**Finding the share of Ti replaced by Hf that gives TiO2 (rutile) the lattice parameter a we want**

So, for TiO2 (rutile): which share of Ti replaced by Hf brings its lattice parameter a to 4.7691 Å, to within 0.0100 Å? We'll work it out with r2SCAN+D3(BJ), using the unnamed code. Keep in mind that the choices are 0, 25, 50, 75 and 100 %. We can't do a run at any other setting.

Starting at 25 %, we get 4.6439 Å. The value is below the target, but one run doesn't tell us which way to move. At 50 % we get 4.7093 Å. A straight line through the last two runs hits the target at about 73 %. The nearest setting we can use is 75 %, which gives 4.7673 Å. That lands inside the tolerance around the target of 4.7691 Å, so we stop.